The density across crystals of space group P-4m2 and the search for a match

Among 11 crystals of space group P-4m2, we look for one with a density of 2.61 g/cm³, within 0.10 g/cm³, calculating the density with PBE in VASP for one candidate at a time. The mean atomic mass is already known for every candidate and is listed below.

| candidate | mean atomic mass (u) |
|---|---|
| Ba3Na2SrLi2H12 | 28.6 |
| KNa3Te2 | 60.5 |
| GaIn3As2P2 | 78.2 |
| MgZnO2 | 30.4 |
| GaAlN2 | 31.2 |
| Li4Hf2SiGeO10 | 35.9 |
| Ba3Sr3Ge2S2 | 88.4 |
| Ba3Sr3Pb2O2 | 112.1 |
| Mo2GeC | 69.1 |
| AlBP2 | 24.9 |
| SiGe3O8 | 31.2 |

For crystals of space group P-4m2, earlier results indicate that the density is mostly higher where the mean atomic mass is higher. We rely on this when choosing candidates. The first candidate is Li4Hf2SiGeO10, with a density of 5.24 g/cm³. This is too high, so we turn to a crystal with a lower mean atomic mass: AlBP2, whose mean atomic mass is 24.9 u. It gives 2.59 g/cm³. This is within the tolerance of the target value, so this crystal is the one we were looking for, found after two runs.